## Finding a target electronic permittivity among crystals of two elements

We search among 13 crystals of two elements for one with an electronic permittivity of 2.28 within 0.10, computing one candidate after the other with PBE+D3 in VASP.

Earlier calculations give the minimum direct gap of each candidate, as the following table lists.

```json
[
  {"candidate": "AlN", "structure": "rock salt", "minimum direct gap (eV)": 5.641},
  {"candidate": "NaCl", "structure": "rock salt", "minimum direct gap (eV)": 5.098},
  {"candidate": "NaBr", "structure": "rock salt", "minimum direct gap (eV)": 4.191},
  {"candidate": "MgF2", "structure": "fluorite", "minimum direct gap (eV)": 6.942},
  {"candidate": "BeCl2", "structure": "Ibam", "minimum direct gap (eV)": 6.813},
  {"candidate": "AlN", "structure": "wurtzite", "minimum direct gap (eV)": 4.180},
  {"candidate": "BP", "structure": "zinc blende", "minimum direct gap (eV)": 3.415},
  {"candidate": "CdF2", "structure": "fluorite", "minimum direct gap (eV)": 3.467},
  {"candidate": "MgTe", "structure": "wurtzite", "minimum direct gap (eV)": 2.536},
  {"candidate": "BaS", "structure": "rock salt", "minimum direct gap (eV)": 2.301},
  {"candidate": "BeCl2", "structure": "CdI2 type", "minimum direct gap (eV)": 6.250},
  {"candidate": "SrF2", "structure": "fluorite", "minimum direct gap (eV)": 6.933},
  {"candidate": "CaF2", "structure": "fluorite", "minimum direct gap (eV)": 7.447}
]
```

Among crystals of two elements, a larger minimum direct gap mostly goes with a lower electronic permittivity, according to earlier results. This guides our choice of candidates.

BeCl2 (CdI2 type) comes first. Its electronic permittivity is 3.50.

The value lies above the target, so the next candidate has a larger minimum direct gap: CaF2 at 7.447 eV, giving 2.26.

With this the target 2.28 is reached, and this crystal is our answer. The search uses two runs.